**Screening aluminium-doped crystals that contain nickel for a target substitution energy**

The task is to find, among 11 aluminium-doped crystals that contain nickel, a crystal whose substitution energy is −1.1 eV to within 0.1 eV. Each candidate is calculated separately using SevenNet with SevenNet-l3i5. For each candidate, the change in volume per atom from earlier calculations is listed below.

```
candidate   crystal structure                      defect  change in volume (%)
MgGa3Ni4                 R-3m  Al-doped, cell of 32 atoms                −0.212
MnZnNi6                P4/mmm  Al-doped, cell of 32 atoms                −0.262
Fe2CoNi5                 Pmmm  Al-doped, cell of 32 atoms                 0.252
FeCoNi                   I4mm  Al-doped, cell of 27 atoms                 0.229
CoNiSi4                  R-3m  Al-doped, cell of 24 atoms                 0.805
NiRuSi                     Pm  Al-doped, cell of 24 atoms                 1.158
Ni2Si3               P6_3/mmc  Al-doped, cell of 30 atoms                 2.375
Ni4CuAuSn2               R-3m  Al-doped, cell of 32 atoms                 2.070
HfNi2Si2               I4/mmm  Al-doped, cell of 25 atoms                 1.357
FeNi                   P4/mmm  Al-doped, cell of 32 atoms                 0.512
FeCo3Ni3Pt              P-4m2  Al-doped, cell of 32 atoms                 0.787
```

Among aluminium-doped crystals that contain nickel, earlier results show that a larger change in volume per atom mostly goes with a higher substitution energy. I let this guide which candidate to try.

I started with Al-doped Ni4CuAuSn2. Its substitution energy comes out as 0.2 eV. Above target, so the next candidate is Al-doped NiRuSi, with a smaller change in volume per atom of 1.158 %. It gives −0.4 eV. From a linear estimate over the last two runs, the change in volume per atom should be about 0.094 %. The closest remaining candidate is Al-doped FeCoNi at 0.229 %, which gives −1.0 eV. I therefore ended the search here, since this is the crystal I set out to find.